We search 12 crystals that contain palladium for a density of 10.9 g/cm³, with a tolerance of 0.2 g/cm³. Candidates are calculated one by one using PET-OMat-S in UPET 0.3.1. The following table gives the known mean atomic mass for each candidate.

\begin{tabular}{lrr}
\hline
candidate & structure & mean atomic mass (u) \\
\hline
CuPd3 & I4/mmm & 96 \\
TiAlPdAs & Pmn2\_1 & 64 \\
MnFeNi5Pd & Pmm2 & 64 \\
Fe2Ni4PdIr & Pmmm & 81 \\
Fe2CoPd & Cmmm & 69 \\
PdF3 & R-3c & 41 \\
CoPd5Ge3 & Amm2 & 90 \\
CaPd2P2 & I4/mmm & 63 \\
Ni2PdRu2Si10 & R3m & 47 \\
CoNi3PdPt3 & Pmm2 & 116 \\
Pd3Pt2Si3Ge2 & P3m1 & 94 \\
CoPd & Imma & 83 \\
\hline
\end{tabular}

Earlier results for crystals that contain palladium show that those with a higher mean atomic mass mostly have a higher density. This guides the choice of the next candidate.

1. Starting with CoPd5Ge3, we get 10.0 g/cm³.
2. We need a higher value and therefore a higher mean atomic mass. The next candidate, CuPd3 (96 u), yields 10.9 g/cm³.

This crystal meets the target of 10.9 g/cm³, and the search stops here.